## A search over biaxial strain in the (0001) plane for the wanted density of InBP2 (R3m)

Here is the question. At which biaxial strain in the (0001) plane does the density of InBP2 (R3m) reach 4.212 g/cm³, within 0.020 g/cm³? We answer it with PBE calculations in VASP. There are runs at -2.4, -1.2, 0, +1.2 and +2.4 %. Those are the only settings we can use.

The first run is at -2.4 %. It gives 4.360 g/cm³.

The value came out too high. What we know is that stretching a crystal usually lowers its density. So -1.2 % is the sensible next step. It gives 4.283 g/cm³.

From a straight line through the last two runs, the target sits at roughly -0.1 %. Running at 0 %, the closest option, gives 4.204 g/cm³.

This meets the target 4.212 g/cm³ within the tolerance. No more runs are needed.

Below is the full list of runs. Each row is one run, in the order it was made.

| strain (%) | density (g/cm³) |
|---|---|
| -2.4 | 4.360 |
| -1.2 | 4.283 |
| 0 | 4.204 |